Sr2HfSnO6 (P4/mmm): solving for the pressure at a given lattice parameter c

For Sr2HfSnO6 (P4/mmm), which pressure brings the lattice parameter c to 7.9851 Å, within 0.0100 Å? Each trial is a PBE calculation in VASP. The available settings are 0, 4, 8 and 16 GPa. There are no runs at any other setting.

At 0 GPa, the result is 8.2105 Å. We know that pressure usually shortens the lattice parameters. With the current value too high, that points to 8 GPa, and the run there gives 8.0856 Å. A linear estimate from the last two runs gives about 14.4 GPa. The closest available setting is 16 GPa, and it gives 7.9830 Å. So 16 GPa is the answer, with 7.9830 Å. We needed three runs.